The volume per atom at which the pressure of Ge (fcc) reaches -2.1 GPa within 0.6 GPa is sought. It is determined by BLYP calculations with the unnamed plane-wave code. Results can be obtained at 18.479, 19.207, 20.08, 20.953, 22.699, 23.572 and 24.445 Å³ and at no intermediate or additional settings.

The calculation at 23.572 Å³ yields -3.1 GPa. It is known that a smaller volume means a higher pressure. With the current value too low, 20.08 Å³ was therefore chosen next, and 4.8 GPa was obtained.

Since the target falls between the values at 20.08 Å³ and 23.572 Å³, a run at 22.699 Å³ follows, yielding -1.7 GPa. This is within the tolerance, and the search ends.